This entry searches 11 point defects in crystals that contain phosphorus for one with a change in volume per atom of 2.17 %, allowing 0.10 %. I calculate candidates in turn with PBE, using VASP.

The distance to the site's neighbours of each candidate is known from earlier calculations and is listed below.

| candidate | crystal structure | defect | mean distance to neighbours (Å) |
|---|---|---|---|
| GaP | wurtzite | C-doped, cell of 36 atoms | 2.04 |
| Al6Sb2As3P | Cm | Sn-doped, cell of 24 atoms | 2.62 |
| AlInAsP | Pmm2 | 25% S | 2.58 |
| Al8Sb3As3P2 | P3m1 | 11.1% Ge | 2.46 |
| TaNbP2 | Imm2 | 20% Hf, −2% biaxial strain in the (001) plane | 2.56 |
| GaIn3As2P2 | P-4m2 | Sn-doped, cell of 32 atoms | 2.69 |
| Ga2AsP | R3m | Cd-doped, cell of 28 atoms | 2.58 |
| Al2GaInP4 | P-4m2 | 25% Bi | 2.69 |
| GaBP2 | P-4m2 | Cd-doped, cell of 32 atoms | 2.44 |
| Ta2Nb2AsP3 | C2 | 16.7% Si | 2.61 |
| Ga4SbAsP2 | R3m | Sn-doped, cell of 32 atoms | 2.60 |

The choice is guided by earlier results for point defects in crystals that contain phosphorus. In these, crystals with a larger distance to the site's neighbours mostly also have a larger change in volume per atom. The first candidate is Cd-doped GaBP2, and its change in volume per atom comes out as 1.03 %. Below target. The next choice is Al8Sb3As3P2 with 11.1% Ge, with a larger distance to the site's neighbours of 2.46 Å, giving -0.15 %. The result for Al8Sb3As3P2 with 11.1% Ge goes against the guide, so distance to the site's neighbours cannot be the only factor. The search continues from here. Since the value is too low, a larger distance to the site's neighbours is needed. TaNbP2 with 20% Hf has 2.56 Å and gives 0.95 %. Since the value is too low, a larger distance to the site's neighbours is needed. Ta2Nb2AsP3 with 16.7% Si has 2.61 Å and gives 0.74 %. Against the tendency, Ta2Nb2AsP3 with 16.7% Si moved the value away from the target. Distance to the site's neighbours is clearly not all that counts. I continue. Since the value is too low, a larger distance to the site's neighbours is needed. Sn-doped GaIn3As2P2 has 2.69 Å and gives 2.19 %. The search is complete after five runs, since this crystal is the one that was looked for.